This memo describes a search among 10 crystals that contain cadmium for one with a band gap of 1.737 eV, within 0.100 eV. Candidates are calculated one by one with MS2 in GPAW. The geometries were taken from an earlier relaxation with r2SCAN.

The mean atomic mass of each candidate is already known and is listed below.

```
candidate          structure  mean atomic mass (u)
HfCdO3      cubic perovskite                 67.78
ZnCdC2O6                 R-3                 29.78
K3Mg2CdF9              P-3m1                 29.95
Cd5Hg3SeS7              P3m1                 91.70
InCdS2Cl                P2/m                 65.36
CsCdCl3     cubic perovskite                 70.33
CdSnTe2                  R3m                121.58
AlCdS2Cl                P2/m                 47.79
KCdF3       cubic perovskite                 41.70
GaCdS2Cl                P2/m                 56.34
```

For crystals that contain cadmium, earlier results indicate that the band gap is mostly smaller where the mean atomic mass is higher. This trend is used to select the next candidate.

1. The initial candidate is HfCdO3, which gives 0.000 eV.
2. To raise the result, the next crystal has a lower mean atomic mass: KCdF3, at 41.70 u. Its calculation gives 3.289 eV.
3. A linear estimate from the last two results places the target near a mean atomic mass of 54.01 u. The closest remaining candidate is GaCdS2Cl, at 56.34 u. Its result is 1.065 eV.
4. From a straight line through the previous two results, the target should lie at a mean atomic mass of about 51.92 u. The nearest remaining crystal, AlCdS2Cl at 47.79 u, gives 1.722 eV.

This crystal matches the target of 1.737 eV within the tolerance. The search ends after four runs.